The search covers 9 indium-doped crystals that contain selenium. Target: a change in volume per atom of 1.3 %, within 0.1 %. Each run is one LDA calculation in VASP for one candidate. Each candidate's distance to the site's neighbours has been calculated before. The values are listed below.

| candidate | crystal structure | defect | mean distance to neighbours (Å) |
|---|---|---|---|
| NiSe | NiAs type | In-doped, cell of 32 atoms | 2.65 |
| Cd6TeSe5 | R3 | In-doped, cell of 24 atoms | 2.73 |
| SnPbSe2 | R-3m | In-doped, cell of 28 atoms | 2.98 |
| ZnCdSe2 | R3m | In-doped, cell of 28 atoms | 2.69 |
| Mg5Te3Se2 | R-3m | In-doped, cell of 30 atoms | 2.92 |
| Ge2SnTe2Se | P3m1 | In-doped, cell of 24 atoms | 3.03 |
| ZnCdSeS | P3m1 | In-doped, cell of 36 atoms | 2.57 |
| Ge3TeSeS | P3m1 | In-doped, cell of 24 atoms | 2.83 |
| Sn2TeSe | R-3m | In-doped, cell of 28 atoms | 3.03 |

Earlier results for indium-doped crystals that contain selenium show that a larger distance to the site's neighbours mostly goes with a smaller change in volume per atom. This guides the choice.

1. The first candidate is In-doped Ge2SnTe2Se. Its change in volume per atom comes out at 0.2 %.
2. This is too low. So the next crystal should have a smaller distance to the site's neighbours. We take In-doped Mg5Te3Se2, with distance to the site's neighbours 2.92 Å. It gives 1.4 %.

So this is the crystal we were looking for.